The question is at which biaxial strain in the (0001) plane the volume per atom of AlGa7As6P2 (R3) reaches 20.9 Å³, within 0.1 Å³. We answer it with PBEsol calculations in VASP 6.6.1. Any run has to use one of -1.2, 0, +1.2 and +2.4 %. Settings in between are not available.

At +1.2 % the result is 20.5 Å³. The value so far is too low. Since stretching a crystal usually gives it more volume, the next setting to try is +2.4 %, and it gives 20.9 Å³. That lands within the tolerance around the target 20.9 Å³, and we stop.